We seek the strain along [100] under uniaxial stress that brings the mean nearest-neighbour distance of Ti3Al3Ru2 (Pmm2) to 2.617 Å, within 0.001 Å, using PET-OMat-S calculations in UPET. Restriction: the setting is limited to -1.6, -0.8, 0, +0.8 and +1.6 %.

The first run is at -1.6 % and gives 2.614 Å. It is known that stretching a crystal usually moves its atoms apart. With the value too low, the search moves to 0 %, which gives 2.620 Å. A straight line through the last two runs reaches the target at about -0.80 %. The nearest available setting is -0.8 %, which gives 2.617 Å. This is within the tolerance, and the search ends.